Target: electronic permittivity = 3.74 ± 0.20. Candidates: 14 crystals that contain scandium. Method: PBEsol in VASP 6.6.1, one candidate per run. Earlier calculations give the following values of minimum direct gap for the candidates.

```
candidate  structure  minimum direct gap (eV)
ScGaB2N4          Cm                     2.05
Sc2AlN3        I-4m2                     2.34
La2ScAlO6       I4/m                     3.45
Sc2SiGeO7         Cm                     4.61
LuSc3N4        P-43m                     2.27
ScAl2N3       P6_3mc                     3.16
ScTaSn2O6      Fm-3m                     1.78
ScGaInBN4       P2/m                     1.66
ScNbPb2O6       Amm2                     2.66
ScAlIn2N4        R3m                     1.64
YScGaN3         P3m1                     1.72
ScAlSb2O6        R3m                     3.14
YSc2Al2N5       R-3m                     1.32
Sc2AlInN4       P2/m                     1.43
```

For crystals that contain scandium, earlier results indicate that the electronic permittivity is mostly lower where the minimum direct gap is larger. The search uses this as a guide.

ScGaB2N4 is calculated first. Its electronic permittivity is 6.72. Too high. Next: La2ScAlO6, with a larger minimum direct gap (3.45 eV). Result: 5.04. A straight line through the last two results puts the target at a minimum direct gap of about 4.53 eV. Of the crystals left, Sc2SiGeO7 comes nearest, with 4.61 eV, and gives 3.72. The tolerance is met, and this crystal is the one looked for. The search took three runs.